Looking for a target bulk modulus among crystals of space group Cmcm that contain oxygen

Out of 12 crystals of space group Cmcm that contain oxygen, we want the one with a bulk modulus of 168 GPa, give or take 5 GPa. Each candidate gets its own rigid-ion Morse run in LAMMPS 22 Jul 2025.

Here is what earlier calculations give for the mean nearest-neighbour distance of each candidate.

| candidate | mean nearest-neighbour distance (Å) |
|---|---|
| BaCaZr2O6 | 2.196 |
| MgZr2O5 | 2.039 |
| BaSrZrO4 | 2.229 |
| BaSr2O3 | 2.596 |
| ZnGe2O5 | 1.823 |
| Ba2SrO3 | 2.664 |
| Li4SiO4 | 1.780 |
| MgGe2O5 | 1.825 |
| Sc2SnO5 | 2.028 |
| ZrAl2O5 | 1.868 |
| Li4SnO4 | 1.956 |
| Al2SnO5 | 1.836 |

Here is a useful trend. Among crystals of space group Cmcm that contain oxygen, when the mean nearest-neighbour distance is larger, the bulk modulus is mostly lower. Earlier results show this. We follow it. We start with ZrAl2O5. Its bulk modulus comes out at 200 GPa. That's above the target. We go for a larger mean nearest-neighbour distance: MgZr2O5, with 2.039 Å. Result: 162 GPa. Draw a straight line through the last two results. Target at a mean nearest-neighbour distance of about 2.012 Å. So we take Sc2SnO5, whose mean nearest-neighbour distance is 2.028 Å. That gives 168 GPa. That matches 168 GPa. This is the one. It took three runs.